The task is to find, among 15 crystals that contain hafnium, one with a maximum instantaneous d-shell moment of 1.479 μB, give or take 0.050 μB. Each candidate is calculated in turn with PBEsol+DMFT in w2dynamics. A separate method, PBEsol, was used to relax the structures first. DMFT describes the paramagnet at 600 K.

For each candidate, the maximum lasting d-shell moment comes from earlier calculations. They are listed below.

\begin{tabular}{lr}
\hline
candidate & max. lasting moment of a d shell (μB) \\
\hline
HfAlPd2 (Heusler) & 0.022 \\
Zr2HfVS8 (C222) & 1.057 \\
HfAlPd2 (I4/mmm) & 0.020 \\
HfMoSi2C4 (P3m1) & 0.114 \\
HfMo2 (cubic Laves) & 0.000 \\
ZrHfTiN3 (Imm2) & 0.148 \\
HfTiRu3 (P4mm) & 0.185 \\
HfV3C4 (Pm-3m) & 0.153 \\
Hf2Nb4C3 (C2/m) & 0.058 \\
HfTi3CN3 (Pm-3m) & 0.082 \\
HfNb3CN3 (Pm-3m) & 0.110 \\
HfAlPd2 (P4/mmm) & 0.016 \\
HfPdSi (Pnma) & 0.022 \\
Hf8Cr (I4/mmm) & 0.815 \\
HfTiCu3 (P4mm) & 0.355 \\
\hline
\end{tabular}

In earlier results for crystals that contain hafnium, those with a larger maximum lasting d-shell moment mostly had a larger maximum instantaneous d-shell moment. This rule shapes which candidate comes next.

The first candidate is Zr2HfVS8. Its maximum instantaneous d-shell moment comes out at 1.940 μB. That is too high, so the next candidate should have a smaller maximum lasting d-shell moment. The choice is HfTiCu3, whose maximum lasting d-shell moment is 0.355 μB. It gives 1.692 μB. This is above the target. A candidate with a smaller maximum lasting d-shell moment should help, and HfTiRu3 has one, at 0.185 μB. Its result is 1.597 μB. The result is too high. The next pick is HfNb3CN3, with a smaller maximum lasting d-shell moment of 0.110 μB. It returns 1.617 μB. The result for HfNb3CN3 moved away from the target, against the rule of thumb. So the maximum lasting d-shell moment is not all that counts. The search goes on. As the value is too high, the search moved to a smaller maximum lasting d-shell moment, taking HfAlPd2 (P4/mmm) (0.016 μB). The outcome was 0.738 μB. Following a straight line through the last two points leads to a maximum lasting d-shell moment of about 0.095 μB. Among the remaining crystals, HfTi3CN3 is closest, at 0.082 μB. It yields 1.455 μB. This crystal is the one the search was looking for.